# Screening crystals that contain lead by mean nearest-neighbour distance

The target was a mean nearest-neighbour distance of 2.242 Å, within 0.050 Å, among 10 crystals that contain lead. Calculations used PBE in CP2K 2026.2, one candidate at a time. Known values of the mean atomic mass for the candidates were as follows.

| candidate | structure | mean atomic mass (u) |
|---|---|---|
| HfSnPb2O6 | Amm2 | 81 |
| SrPb | Cmcm | 147 |
| Sn4Pb | I-4m2 | 136 |
| CaHf2PbO6 | Pmm2 | 70 |
| PbSbPO6 | P312 | 51 |
| Si3Ge3Pb2C2 | R3m | 74 |
| Mg2Pb2Te3Se | Pmmm | 116 |
| Li2Ta2PbO7 | I4/mmm | 58 |
| Al2Pb | antifluorite | 87 |
| HgSnPb4Te6 | P-3m1 | 159 |

Earlier results for crystals that contain lead showed that those with a higher mean atomic mass mostly had a larger mean nearest-neighbour distance. This trend guided the choice of candidates. Candidate 1, Li2Ta2PbO7, gave a mean nearest-neighbour distance of 2.047 Å. Since the value fell short of the target, CaHf2PbO6 was chosen for its higher mean atomic mass of 70 u. Its result was 2.126 Å. The last two results, joined by a straight line, pointed to a mean atomic mass of about 88 u. Among the remaining crystals, Al2Pb was closest at 87 u, giving 3.004 Å. A straight line through the last two results put the target at a mean atomic mass of about 72 u. Of the remaining candidates, Si3Ge3Pb2C2 came nearest (74 u) and gave 2.214 Å. This crystal met the target, so the search stopped here.